Matching a wanted density among crystals of space group I-4m2 that contain sulfur

Our goal is a crystal with a density of 5.206 g/cm³, within 0.050 g/cm³, among 8 crystals of space group I-4m2 that contain sulfur. With PET-OMAD-S in UPET 0.3.1, we calculate one candidate at a time until we find one. Below you find the mean atomic mass of each candidate, taken as known before the search starts.

| candidate | mean atomic mass (u) |
|---|---|
| MgCd4SeS4 | 68.12 |
| Zn4BeS5 | 43.08 |
| GeBiSbS4 | 75.94 |
| In2GeTe2S2 | 88.80 |
| Zn2CdS3 | 56.56 |
| Hg2PbSeS2 | 125.25 |
| Zn8Te4SeS3 | 75.54 |
| ZnCd2S3 | 64.40 |

Earlier results for crystals of space group I-4m2 that contain sulfur show that those with a higher mean atomic mass mostly have a higher density, and we use this to guide the choice of candidates.

1. The first candidate is GeBiSbS4, and the calculation gives 5.480 g/cm³.
2. Because the value is above the target, we look for a lower mean atomic mass and take MgCd4SeS4 (68.12 u). Its result is 4.541 g/cm³.
3. From the last two results, a linear estimate gives a mean atomic mass of roughly 73.66 u. Among the candidates left, Zn8Te4SeS3 is nearest with 75.54 u. The result is 5.269 g/cm³.

At this point the search comes to an end without finding the crystal it was meant to find. What we have learned so far, together with the guiding rule, narrows the expected mean atomic mass to the range from 68.12 u to 75.54 u, but no candidate left untried has a value in that range. Of all the crystals computed, Zn8Te4SeS3 came closest, with 5.269 g/cm³.